# AlGa (C2/m): determination of the biaxial strain in the (001) plane required for a specified volume per atom

The task is to find the biaxial strain in the (001) plane at which the volume per atom of AlGa (C2/m) reaches 17.525 Å³, to within 0.020 Å³. Calculations with MACE-MPA-0 in MACE 0.3.16 are used to answer it. Calculations can only be run at the following settings: 0, +1, +2 and +3 %.

We began at +3 %, which gives 17.643 Å³. It is known that stretching a crystal usually gives it more volume. As the present value is too high, the next run uses +2 %, which returns 17.520 Å³. The result is within tolerance of the target of 17.525 Å³, and the search closes here.